Picking a crystal by its maximum zone-centre phonon frequency without LO shift from among crystals of three elements

Which of 10 crystals of three elements has a maximum zone-centre phonon frequency without LO shift of 592.5 cm⁻¹, within 30.0 cm⁻¹? I calculated the maximum zone-centre phonon frequency without LO shift with r2SCAN in the unnamed code, one candidate at a time.

Earlier calculations already give the volume per atom of each candidate, and I have collected them in the table below.

\begin{tabular}{lrr}
\hline
candidate & structure & volume per atom (Å³) \\
\hline
HfVMo2 & P2/m & 16.3 \\
ZrTiSi2 & Pmn2\_1 & 16.2 \\
Ga3SbP2 & P3m1 & 23.0 \\
SrNbO3 & cubic perovskite & 13.2 \\
InCu2Au & P3m1 & 16.1 \\
CaPbO3 & R-3 & 14.5 \\
Sn2CO6 & C2 & 12.0 \\
ZnGeSb2 & I-42d & 28.5 \\
GaPO4 & I-4 & 14.9 \\
ScGa3C3 & P-6m2 & 13.9 \\
\hline
\end{tabular}

For crystals of three elements, earlier results show a clear tendency: a larger volume per atom mostly comes with a lower maximum zone-centre phonon frequency without LO shift. I let this guide the choice.

1. I started with HfVMo2, which gives 266.6 cm⁻¹.
2. That is too low, so next comes a crystal with a smaller volume per atom: Sn2CO6, with 12.0 Å³. It gives 1045.2 cm⁻¹.
3. Fitting a straight line to the last two results suggests a volume per atom of about 14.5 Å³. The nearest remaining candidate, CaPbO3 with 14.5 Å³, gives 552.6 cm⁻¹.
4. A linear estimate points to a volume per atom of roughly 14.3 Å³. Among the remaining crystals, ScGa3C3 is closest at 13.9 Å³, and its result is 609.1 cm⁻¹.

That meets the target of 592.5 cm⁻¹, so this crystal is the one.